The task is to find the share of Hg replaced by Cd at which HgSe (zinc blende) has a transverse speed of sound of 1.40 km/s, within 0.02 km/s. I use PET-OMat-S calculations in UPET for it. The available runs cover 0, 25, 50, 75 and 100 %, with nothing in between.

The first result, at 75 %, is 1.58 km/s.

That is too high, and one run does not tell me which way to go, so I make a second run at 50 %. It gives 1.50 km/s.

A straight line through the last two results points to about 19 %. I run 25 %, the closest setting available, and it gives 1.45 km/s.

The value moves toward the target without reaching it, so I go on to 0 % and get 1.40 km/s.

This lies within the tolerance, so I stop the search.

Here are all of those runs in one table, in the order I made them.

```
share replaced (%),transverse speed of sound (km/s)
75,1.58
50,1.50
25,1.45
0,1.40
```